### AlSb (zinc blende): the biaxial strain in the (001) plane that gives a wanted phonon-limited hole mobility at 300 K

At which biaxial strain in the (001) plane does the phonon-limited hole mobility at 300 K of AlSb (zinc blende) reach 594.6 cm²/(V s), within 40.0 cm²/(V s)? Calculations with PBEsol in Quantum ESPRESSO answer this. Mobilities combine HSE06 bands (VASP) with GGA electron–phonon couplings (Quantum ESPRESSO). No setting other than 0, +0.5, +1 and +1.5 % can be run.

The first run, at 0 %, gives 460.9 cm²/(V s). With the first run at an extreme setting and its value too low, the search can only continue to one side. +0.5 % gives 515.5 cm²/(V s). A linear estimate from the last two runs puts the target at about +1.22 %, so we run the closest setting, +1 %, and get 693.8 cm²/(V s). Neither +0.5 % nor +1 %, which are neighbours among the available settings, gives a result within tolerance, although 594.6 cm²/(V s) lies between the two. The nearest result is 515.5 cm²/(V s), from +0.5 %. Interpolating linearly gives about +0.72 %.